At which biaxial strain in the (0001) plane does the density of CrMoS4 (P-6m2) reach 4.47 g/cm³, within 0.01 g/cm³? We answer this with PBE+D3(BJ) calculations in the unnamed plane-wave code. We pick the answer from -1.2, 0, +1.2 and +2.4 %, because those are the only settings we can run.

Our first run uses −1.2 % and returns 4.73 g/cm³. So far the result is too high. We know that stretching a crystal usually lowers its density, so the next run uses +1.2 % and gives 4.55 g/cm³. From the last two runs, a linear estimate gives about +2.3 %. The nearest setting we can use is +2.4 %, and it gives 4.47 g/cm³. This lies within the tolerance, so the search stops here after three runs.